On the biaxial strain in the (001) plane required for a given density of YSc5GaN7 (Cm)

The aim was a density of 4.97 g/cm³ for YSc5GaN7 (Cm), to within 0.01 g/cm³, by adjusting the biaxial strain in the (001) plane. The calculations used PET-OMAD-S+D3(BJ) in UPET 0.3.1. It should be said that the calculations are restricted to 0, +0.8, +1.6 and +2.4 %.

At 0 %, the calculation gives 5.14 g/cm³. Because stretching a crystal usually lowers its density, and the current value is too high, the appropriate next step is +1.6 %. The run there gives 5.02 g/cm³. A straight line through the last two runs reaches the target at about +2.27 %. The nearest available setting is +2.4 %, which gave 4.97 g/cm³. This meets the target within the tolerance. The search is complete after three runs.